Calculations with PBEsol in the unnamed plane-wave code are used to find the pressure at which Ta2C (CdI2 type) has a product of resistivity and mean free path of 22.47 ×10⁻¹⁶ Ω m², to within 0.03 ×10⁻¹⁶ Ω m². At settings other than 0, 3, 6 and 9 GPa, no runs could be done.

A first run at 0 GPa results in 22.69 ×10⁻¹⁶ Ω m². With the first run at the limit of the range and its value too high, only the settings on the far side were left to try. 3 GPa came next and gave 22.45 ×10⁻¹⁶ Ω m². The difference from the target is within the tolerance, and the search was complete after two runs. By interpolation between the runs, exactly 22.47 ×10⁻¹⁶ Ω m² corresponds to about 2.75 GPa.